The question addressed is which of 16 crystals that contain germanium has an effective hole mass of 1.16 mₑ, within 0.08 mₑ. The effective hole mass is calculated one candidate at a time with rVV10 in the unnamed plane-wave code.

Below, the candidates are listed together with their minimum direct gap, known from earlier calculations.

```
candidate          minimum direct gap (eV)
Ge4PbTe4S (R3m)                       0.87
Sc3GeSbSe7 (P3m1)                     0.90
Ge4TeSe2S (Pm)                        0.74
GeSnBr4 (P4/nmm)                      1.37
GeSnPb2F8 (P4mm)                      3.43
InGeSb3S7 (P3m1)                      0.55
GeSnBi4Te8 (C2/m)                     0.40
GeBiSb3S7 (P3m1)                      0.43
GeBi3SbTe7 (P3m1)                     0.32
ZnGe2H6 (P2_1/c)                      2.57
GeS2 (Ibam)                           1.68
GeSnO2 (Cmc2_1)                       2.13
HfTi2GeO8 (Pmm2)                      1.86
GeSnO2 (P4mm)                         2.10
GeBiSbSe4 (R3m)                       0.42
SiGe (P3m1)                           0.52
```

The selection is guided by a trend seen in earlier results for crystals that contain germanium: where the minimum direct gap is larger, the effective hole mass is mostly larger as well.

A first calculation was made for GeSnBr4, giving 0.38 mₑ.

Since the result was too low, GeSnO2 (Cmc2_1) was chosen next for its larger minimum direct gap of 2.13 eV. A value of 1.13 mₑ was obtained.

This is the crystal that was looked for, and no further candidates are examined. In total, two runs were required.